Searching crystals that contain tellurium for a given band gap

The goal is to find, among 15 crystals that contain tellurium, a crystal whose band gap is 1.2 eV to within 0.1 eV. The band gap was computed with PBEsol+SOC in GPAW 26.7.0, candidate by candidate. The structures themselves come from an earlier relaxation with r2SCAN, not with the method used here. For each candidate, the mean atomic mass is already available:

```
candidate,structure,mean atomic mass (u)
Rb2TeBr6,Fm-3m,86
Cs2TeBr6,Fm-3m,97
PdTe2,CdI2 type,121
PtTe,NiAs type,161
V3Ag2TeS6,P-62m,57
MgTe,wurtzite,76
Ge2TeSe,Cm,88
PdPtTe2,P-3m1,139
Na2TeBr6,Fm-3m,73
MgTe,NiAs type,76
SrCa2Te3,P-3m1,92
AgInTe2,P-42_1m,119
MgTe,zinc blende,76
Cd2TeSe,P3m1,108
YAgTe2,P-42_1m,113
```

Earlier results for crystals that contain tellurium show that a higher mean atomic mass mostly goes with a smaller band gap, so that's a useful guide for picking the next candidate. The first calculation is for Rb2TeBr6. It gives 1.8 eV. Since the result is above the target, I picked a crystal with a higher mean atomic mass, Cd2TeSe with 108 u, and got 0.0 eV. A straight line through the last two results puts the target at a mean atomic mass of about 93 u. Of the candidates left, SrCa2Te3 is closest (92 u), and it gives 1.2 eV. It's within the tolerance, so this is the one. Total: three runs.